# The density of crystals that contain nitrogen and a search for a set value

Which of 13 crystals that contain nitrogen has a density of 13.8 g/cm³, within 0.4 g/cm³? We calculate the density for one candidate at a time, using PBEsol in VASP.

The mean atomic mass of each candidate is already known. It is listed below.

```
candidate,structure,mean atomic mass (u)
Ti2NiCN2,P3m1,32.4
TiGe3N4O2,P1,35.4
TaCrWN3,P-6,76.5
KYCdN2,P-4m2,53.7
Ta4NbN5,P-6m2,88.7
Sr2HfTiN4,C2/m,57.2
HfW4CN4,R3m,98.2
YSc5N6,P4/mmm,33.1
ZrTi2WN4,P-3m1,53.4
LaHfN2,P4/mmm,86.4
Fe3NiN,Pm-3m,48.0
HfTi7N8,P2/m,39.1
HfMoN2,Pnnm,75.6
```

I used a trend from earlier results for crystals that contain nitrogen. In these, a higher mean atomic mass mostly comes with a higher density.

The first candidate is TaCrWN3. Its density comes out as 12.3 g/cm³. This is too low. So we pick a crystal with a higher mean atomic mass: LaHfN2, with 86.4 u. It gives 9.8 g/cm³. With LaHfN2, we got further from the target. This does not fit the rule of thumb. The mean atomic mass is only part of the story. The search continues. Since the result is too low, we look for a higher mean atomic mass. HfW4CN4 has 98.2 u. Its result is 15.8 g/cm³. Fitting a straight line to the last two results, we expect the target at a mean atomic mass of about 94.3 u. The best match left is Ta4NbN5, with 88.7 u. This gives 13.8 g/cm³. This result is within the tolerance, so the search is over. This is the crystal we wanted.